Target Fermi velocity in crystals that contain aluminium: candidate search

Search among 9 crystals that contain aluminium for a Fermi velocity of 3.463 ×10⁵ m/s, within 0.080 ×10⁵ m/s. Method: rev-vdW-DF2 in VASP 6.6.1, one candidate per run. All crystal structures come from a prior relaxation with PBEsol.

Candidates, with mean atomic mass as already known:

| candidate | mean atomic mass (u) |
|---|---|
| AlCo (R-3m) | 43.0 |
| AlCoNiCu (P4mm) | 52.0 |
| AlNiCuMo (P4mm) | 61.3 |
| Al2Cu (antifluorite) | 39.2 |
| AlNiCuRu (P4mm) | 62.6 |
| AlNiCuIr (P4mm) | 85.4 |
| Al2CoCu (P4/mmm) | 44.1 |
| TaAl3 (I4/mmm) | 65.5 |
| AlCoCuRu (P4mm) | 62.6 |

Earlier results for crystals that contain aluminium show that those with a higher mean atomic mass mostly have a lower Fermi velocity. This guides the choice of candidates.

The first candidate is Al2Cu, with a Fermi velocity of 11.498 ×10⁵ m/s. Too high. Next is AlNiCuIr, with the higher mean atomic mass of 85.4 u, giving 3.168 ×10⁵ m/s. The value is too low. TaAl3, with a lower mean atomic mass of 65.5 u, comes next and gives 3.464 ×10⁵ m/s. This is the crystal that was sought. The search ends.